The question for InHO2 (Pmn2_1) is which strain along [001] under uniaxial stress puts its volume per atom at 9.923 Å³, allowing 0.010 Å³ either way. We find out with PBEsol calculations in VASP. Only the settings -3, -1.5, 0, +1.5 and +3 % were available for the calculations.

The first run, at -3 %, gives 9.819 Å³. The value so far is too low. Since stretching a crystal usually gives it more volume, the next setting should lie on the side that corrects this, so we try 0 %, which gives 9.927 Å³. The result is within the tolerance, so the search is complete after two runs in total. To hit 9.923 Å³ exactly, interpolation between the runs suggests about -0.11 %.